### Screening crystals of the WC type for a chosen electron–phonon coupling constant

We seek a crystal among 11 crystals of the WC type with an electron–phonon coupling constant of 0.253, within 0.020. The electron–phonon coupling constant is computed for one candidate at a time. The calculations use PBEsol in the unnamed code.

Earlier calculations give the Drude plasma energy of each candidate. The table lists these values.

```
candidate  Drude plasma energy (eV)
WC                             3.31
MoGe                           3.48
WGe                            3.60
PtRu                           6.80
ZnPt                           7.73
CuRu                           7.31
NbS                            6.25
AlCu                           6.20
WSi                            3.85
InAg                           7.48
LiPd                           6.32
```

We limit the rule to crystals of the WC type. For these, earlier results show that a higher Drude plasma energy mostly means a larger electron–phonon coupling constant. The next candidate is chosen accordingly.

CuRu is calculated first. Its electron–phonon coupling constant is 0.652.

The value is too high. We choose WSi, whose Drude plasma energy is lower, at 3.85 eV. It returns 0.208.

Too low. The next candidate needs a higher Drude plasma energy. We take NbS, at 6.25 eV. The result is 0.554.

Too high. The next candidate needs a lower Drude plasma energy. We take AlCu, at 6.20 eV. The result is 0.249.

This crystal is the one we were looking for. The search ends.